# Finding the strain along [0001] under uniaxial stress at which MoN (P6_3mc) has the wanted mean nearest-neighbour distance

The question for MoN (P6_3mc) is at which strain along [0001] under uniaxial stress its mean nearest-neighbour distance reaches 2.1508 Å, within 0.0004 Å. We answer it with PBE calculations in Quantum ESPRESSO. We can run the calculation at -1, -0.5, 0, +0.5 and +1 %, but not at settings between these values.

The search begins at 0 %, with a result of 2.1477 Å. Our current value was too low. Physics helps here: stretching a crystal usually moves its atoms apart. That fixes the side of the next setting, +1 %, and the run there gave 2.1519 Å. The target is now bracketed by 0 % and +1 %. A run at +0.5 %, in between, gives 2.1499 Å. We stopped here with no setting inside the tolerance. The results for +0.5 % and +1 %, two neighbouring settings, lie on either side of 2.1508 Å. The closest is +0.5 % with 2.1499 Å, and a straight line between the two points reaches the target near +0.72 %.

Here is the full list of runs described in this section, in the order in which they were carried out.

```
strain (%)  mean nearest-neighbour distance (Å)
0                                        2.1477
1                                        2.1519
0.5                                      2.1499
```